This search looks among 11 crystals that contain aluminium for one with an elastic constant C11 of 353 GPa, within 9 GPa. Candidates are calculated one by one with MACE-MPA-0 in MACE.

Earlier calculations give the formation energy of each candidate. The table lists these values.

```
candidate           formation energy (eV/atom)
AlIn2As3 (I-4m2)                        -0.305
TiAlCu2 (P4mm)                          -0.211
YAl2Ga5O12 (R3)                         -2.445
AlGa2As3 (I-4m2)                        -0.398
TiAl2Ru3 (P-3m1)                        -0.751
LuScAl2O6 (R3)                          -3.395
Sr2AlBiO6 (P4/mmm)                      -2.318
MgTiAl2O6 (P4/mmm)                      -2.483
Lu2ScAlO6 (P-6m2)                       -3.604
ScAl2InN4 (I-4)                         -1.082
AlGaIn2O4 (P-3m1)                       -1.855
```

Among crystals that contain aluminium, a higher formation energy mostly goes with a lower elastic constant C11. This follows from earlier results and guides the search. The search begins with TiAlCu2. Its elastic constant C11 is 157 GPa. This is under the target. Next is MgTiAl2O6, with a lower formation energy of -2.483 eV/atom. The result is 354 GPa. This crystal meets the target. The search took two runs.